Among 8 crystals that contain germanium, one with a minimum direct gap of 1.5 eV (tolerance 0.1 eV) is sought. Each candidate is calculated in turn at the MS2 level in VASP.

Values of mean nearest-neighbour distance for each candidate, from earlier calculations, are listed below.

| candidate | mean nearest-neighbour distance (Å) |
|---|---|
| Mg2Ge (antifluorite) | 2.757 |
| Li2MoGeO6 (R-3) | 1.911 |
| SiGe (wurtzite) | 2.401 |
| HfGeO4 (I-4m2) | 1.935 |
| Si3Ge5 (Pm) | 2.401 |
| SiGe (Ama2) | 2.378 |
| Cs2PtGe2 (P-3m1) | 2.806 |
| HfGeO4 (Cmmm) | 1.944 |

The selection uses a trend from earlier results for crystals that contain germanium: where the mean nearest-neighbour distance is larger, the minimum direct gap is mostly smaller. The first candidate is HfGeO4 (I-4m2). Its minimum direct gap comes out as 3.6 eV. The result exceeds the target. The next candidate has a larger mean nearest-neighbour distance: Mg2Ge (2.757 Å), which gives 1.5 eV. This is the required crystal. The search is complete after two runs.